## Which of the crystals that contain nickel reaches the wanted transverse speed of sound

Out of 9 crystals that contain nickel, one with a transverse speed of sound of 3.00 km/s is sought, within 0.03 km/s. Each candidate is calculated in turn with PET-OMat-S in UPET. Known values of the mean nearest-neighbour distance, from earlier calculations, are listed for each candidate below.

```
candidate          mean nearest-neighbour distance (Å)
Co3NiSi2 (P2_1/m)                               2.3102
Ni7W (Fm-3m)                                    2.5241
FeCo2NiB4 (Amm2)                                1.9555
Al5Ni (C2/m)                                    2.6606
Co2NiIr (P4/mmm)                                2.5146
Co3NiRu (R3m)                                   2.4963
SrLaNi2S6 (Fm-3m)                               2.4706
Co2NiRuSi8 (R3m)                                2.3242
Al3CoNiCu (P4mm)                                2.4964
```

In crystals that contain nickel, as earlier results show, the transverse speed of sound mostly falls as the mean nearest-neighbour distance rises: a larger mean nearest-neighbour distance goes with a lower transverse speed of sound. This guides the search. The first calculation, for SrLaNi2S6, gives 1.59 km/s. Too low. The search moves to a smaller mean nearest-neighbour distance and takes FeCo2NiB4 (1.9555 Å). Its result is 4.32 km/s. That is too high, so the next candidate has a larger mean nearest-neighbour distance: Co2NiRuSi8, with 2.3242 Å. It gives 3.01 km/s. The result meets the target value 3.00 km/s. This crystal is the one sought, found after three runs.